Among 11 crystals of space group I-4, I looked for one with a longitudinal speed of sound of 3.291 km/s, within 0.070 km/s. I calculated the longitudinal speed of sound with HSE06 in VASP, one candidate at a time. Each candidate's volume per atom is known from earlier calculations and is given in the following table.

| candidate | volume per atom (Å³) |
|---|---|
| CaMgInAgSe4 | 29.43 |
| GaInCdSiAs4 | 24.68 |
| Al2CuAgTe4 | 29.13 |
| Mg2SiSnAs4 | 25.40 |
| Ga4Si2SeS | 22.46 |
| Cd2SiGeP4 | 21.82 |
| AlCdAgHgTe4 | 33.03 |
| Cd4TeSeS2 | 28.61 |
| Ga2CuAgSe4 | 23.56 |
| Mg2SiPbP4 | 23.35 |
| Al2CuAuSe4 | 23.01 |

Earlier results show that, among crystals of space group I-4, a larger volume per atom mostly goes with a lower longitudinal speed of sound. This guided which candidate I tried next.

The first candidate was Mg2SiPbP4. Its longitudinal speed of sound came out as 5.488 km/s.

To bring the value down, I turned to a crystal with a larger volume per atom. That was AlCdAgHgTe4, at 33.03 Å³, which gave 3.263 km/s.

The value is close enough to 3.291 km/s, so this crystal is the one I wanted, found after two runs.